Determination of the share of Pb replaced by Cd at which CsPbF3 (cubic perovskite) attains a specified volume per atom

Calculations with PET-MAD-S 1.6+D3(BJ), carried out in UPET 0.3.1, were used to determine the share of Pb replaced by Cd at which the volume per atom of CsPbF3 (cubic perovskite) equals 17.66 Å³ within 0.20 Å³. The search is restricted to the computed settings, namely 0, 33.3, 66.7 and 100 %.

Starting at 66.7 %, the value obtained is 19.04 Å³. The value is higher than required. A second run, at 33.3 %, is needed to see which way it changes, and it gives 20.56 Å³. A straight line through the last two runs reaches the target at about 97 %. The nearest available setting is 100 %, which gives 17.70 Å³. With this result the target of 17.66 Å³ is met within the tolerance, and the search ends.